At what thickness of a film with (001) faces does the electron affinity of CO2 (P4_12_12) come to 3.528 eV, within 0.010 eV? To find out, we ran BLYP calculations in VASP at several settings. These calculations start from structures that had already been relaxed with PBE. Only the settings 4.2, 7.1, 9.9 and 12.7 Å are available for runs, so the search is limited to these.

The first run, at 12.7 Å, gives 3.487 eV.

Since the extreme setting we began with gave a value that was too low, the search could only proceed in one direction. Running 9.9 Å next gave 3.528 eV.

With that, the result sits within the tolerance of the target, and the search closes after two runs.